Our goal is a minimum direct gap of 0.78 eV, within 0.10 eV, among 13 crystals of three elements. We compute the minimum direct gap of one candidate after another with LDA in PySCF 2.15.1. Before these calculations, we relax the crystal structures with PBE.

The table lists the mean atomic mass of each candidate, which we already know.

```
candidate,structure,mean atomic mass (u)
ZnCd3S4,P-43m,66.4
K2SnCl6,Fm-3m,45.5
RbGeI3,cubic perovskite,107.8
Al2InAs3,Cmc2_1,65.6
LaAlO3,I4/mcm,42.8
Al2GaSb3,P3m1,81.5
Cs2TeSe2,Cmc2_1,110.3
LaAlO3,P6_3/mmc,42.8
Al2InN3,Cmc2_1,35.1
Si7SnC8,P3m1,25.7
PbZrO3,Amm2,69.3
Pb2TeS,R-3m,143.5
Pb3Te2Se,P-3m1,159.3
```

Earlier results for crystals of three elements show that those with a higher mean atomic mass mostly have a smaller minimum direct gap. We use this to guide the choice. We start with Pb3Te2Se, whose minimum direct gap comes out at 0.59 eV. That is too low, so we turn to a crystal with a lower mean atomic mass: Pb2TeS, with 143.5 u. It gives 0.54 eV. Pb2TeS goes the wrong way. The rule of thumb fails here, and other factors besides the mean atomic mass matter. We need a higher value, so we choose Cs2TeSe2, with a lower mean atomic mass of 110.3 u. Its result is 0.72 eV. So this is the crystal we want. The search takes three runs in total.